The lattice parameter a of crystals of space group Immm that contain boron and how to select by it

Using PBEsol calculations in the unnamed plane-wave code, one crystal at a time, we look among 9 crystals of space group Immm that contain boron for a lattice parameter a of 3.1550 Å, within 0.0100 Å.

The mean atomic mass is already known for every candidate and is listed in the table below.

| candidate | mean atomic mass (u) |
|---|---|
| CoW2B2 | 89.65 |
| LaCr2B6 | 34.20 |
| Fe2MoB4 | 35.84 |
| PdW2B2 | 99.14 |
| YCr2B6 | 28.64 |
| MoB4 | 27.84 |
| WB4 | 45.42 |
| NiW2B2 | 89.60 |
| CrB4 | 19.05 |

For crystals of space group Immm that contain boron, earlier results indicate that mean atomic mass and lattice parameter a mostly rise together: those with a higher mean atomic mass tend to have a larger lattice parameter a. We let this steer the search.

The first candidate is YCr2B6, and its lattice parameter a comes out as 3.0493 Å. The value lies below the target, so the next candidate should have a higher mean atomic mass. We take WB4, with 45.42 u, and obtain 2.9564 Å. This time the rule of thumb fails: WB4 lies further from the target than before, so the mean atomic mass cannot be all that counts. The search continues. We are below the target and therefore move to a higher mean atomic mass. For CoW2B2, at 89.65 u, we find 3.1618 Å. With this result the search ends, since the crystal matches the target of 3.1550 Å.